The aim is to find which of 14 crystals of space group P3m1 has a maximum zone-centre phonon frequency without LO shift of 671.68 cm⁻¹, within 20.00 cm⁻¹. The maximum zone-centre phonon frequency without LO shift is calculated for one candidate at a time with PET-MAD-S 1.6 in UPET. For each candidate, the volume per atom has been determined in earlier calculations:

| candidate | volume per atom (Å³) |
|---|---|
| HfTi2CN2 | 10.5 |
| SiGe3Sn2 | 26.4 |
| Ga2BP3 | 17.2 |
| Pb2SbBr | 38.6 |
| Zn2Cd3HgS6 | 23.5 |
| Zn5CdTe5S | 28.0 |
| Al3GaIn2N6 | 12.2 |
| GaIn2SbN2 | 19.0 |
| ZrWN | 13.9 |
| ZrHfNbN3 | 11.6 |
| MgBeCd2Te4 | 31.6 |
| ZnSiBi2 | 31.1 |
| Li6AlPb5 | 21.9 |
| AlIn3As3N | 23.4 |

Among crystals of space group P3m1, earlier calculations indicate that those with a larger volume per atom generally have a lower maximum zone-centre phonon frequency without LO shift, and the selection was made on this basis.

Pb2SbBr is calculated first and gives 125.75 cm⁻¹.

This result is too low, so a crystal with a smaller volume per atom is taken next: Ga2BP3, with 17.2 Å³. It gives 720.11 cm⁻¹.

From the last two results, a linear estimate gives a volume per atom of roughly 18.9 Å³. The nearest remaining candidate, GaIn2SbN2, has 19.0 Å³ and gives 674.70 cm⁻¹.

Its value lies within the tolerance, and it is thus the crystal sought.